**Selection among crystals of space group Amm2 by effective hole mass**

Among 9 crystals of space group Amm2, one with an effective hole mass of 1.73 mₑ is sought. The tolerance is 0.05 mₑ. Calculations run one by one with VASP 6.6.1 and r2SCAN. These calculations start from structures relaxed with PBEsol. Earlier calculations give the band gap of each candidate. The table lists these values.

```
candidate   band gap (eV)
SrHf2PbS6           1.339
ZrSnPb2O6           2.759
SrHf2PbSe6          0.827
ZrTiPb2O6           2.631
TaSbO5              1.801
SrHf2PbO6           3.945
MgZn2CdO4           1.143
ScNbPb2O6           3.011
KHf2BiO6            4.071
```

Earlier results for crystals of space group Amm2 show a trend. Those with a larger band gap mostly have a larger effective hole mass. This guides the choice of candidate. First, ScNbPb2O6 is calculated. It gives 0.59 mₑ. The value is too low. The search moves to a larger band gap. For KHf2BiO6, with 4.071 eV, the result is 1.75 mₑ. The candidate KHf2BiO6 meets the target with 1.75 mₑ. The search took two runs.